### Finding a prescribed transverse speed of sound within crystals of space group I-4m2 that contain phosphorus

Which of 13 crystals of space group I-4m2 that contain phosphorus has a transverse speed of sound of 2.11 km/s, to within 0.05 km/s? To answer this, the transverse speed of sound is calculated for one candidate at a time, with MACE-MPA-0 in MACE 0.3.16.

For each candidate, the volume per atom is already known from previous calculations. These values are collected below.

| candidate | volume per atom (Å³) |
|---|---|
| AlIn2AsP2 | 25.32 |
| GaIn2As2P | 26.71 |
| LuCoCuP2 | 13.85 |
| In5As2P3 | 27.80 |
| Ga2InB2P5 | 17.62 |
| In3SbP2 | 29.56 |
| GaIn2AsP2 | 25.57 |
| Al4GaAs3P2 | 22.32 |
| Ga3As2P | 22.68 |
| Al5SbAs2P2 | 23.27 |
| GaIn2Sb2P | 30.63 |
| Al3Ga4As6P | 23.10 |
| Ga3AsP2 | 21.77 |

Within crystals of space group I-4m2 that contain phosphorus, earlier calculations suggest that a larger volume per atom usually comes with a lower transverse speed of sound. That tendency guides which candidate is tried next.

First, Ga2InB2P5 is calculated, giving 3.02 km/s. Since the value exceeds the target, the next candidate should have a larger volume per atom. This is In5As2P3, at 27.80 Å³, which yields 2.28 km/s. From the last two results, a straight line suggests a volume per atom of about 30.14 Å³. The remaining candidate closest to this is GaIn2Sb2P (30.63 Å³), giving 2.07 km/s. That matches the target, 2.11 km/s, and the search ends here.